### Going through crystals of space group Fm-3m that contain oxygen to hit a chosen shear modulus

Out of 10 crystals of space group Fm-3m that contain oxygen, which one has a shear modulus of 63.8 GPa, within 3.0 GPa? We calculate shear modulus one candidate at a time with SevenNet-0 in SevenNet. From earlier calculations we already know the formation energy for every candidate. The table lists them.

| candidate | formation energy (eV/atom) |
|---|---|
| Na2NbSbO6 | -2.00 |
| SrTi2SnO6 | -2.70 |
| In6IrSi2O8 | -1.62 |
| SrTi2PbO6 | -2.75 |
| Sr6SnPbO2 | -1.52 |
| Ba2NaRuO6 | -1.85 |
| CsRbSb2O6 | -1.35 |
| Ba6SnPbO2 | -1.45 |
| Ca6SnPbO2 | -1.62 |
| Ba2NbSnO6 | -2.50 |

Here's a helpful pattern: among crystals of space group Fm-3m that contain oxygen, the formation energy and the shear modulus tend to move in opposite directions. A higher formation energy mostly means a lower shear modulus. We begin with SrTi2SnO6 and get a shear modulus of 88.8 GPa. The value being too high, the search turns to Ba2NbSnO6, which has a higher formation energy (-2.50 eV/atom). Its calculated value is 65.4 GPa. So this is the crystal we were looking for.